Which of these 8 crystals that contain niobium has a volume per atom of 16.7 Å³, within 0.2 Å³? We calculate the volume per atom with PBEsol in VASP, one candidate at a time.

The table below lists the mean atomic mass of each candidate, which is already known.

```
candidate,structure,mean atomic mass (u)
TaNbP2,P-3m1,83.95
Nb2W,Fmmm,123.22
La2TaNbO8,C2,56.64
NbRuPb2O6,I4/m,70.44
HfNbP2,P-6m2,83.34
Li2Ta3NbAg2O12,R3,52.87
Ba2NbPbO6,P4/mmm,67.08
Nb2PbO6,P-31m,54.33
```

The search is guided by a trend seen in earlier results for crystals that contain niobium, where a higher mean atomic mass mostly goes with a larger volume per atom.

For Li2Ta3NbAg2O12, our first candidate, the calculation gives 11.4 Å³. Since we are below the target, we move to a higher mean atomic mass. The candidate is Nb2W (123.22 u), and it gives 16.8 Å³. This crystal is the one we were looking for, since its result lies within the tolerance of the target.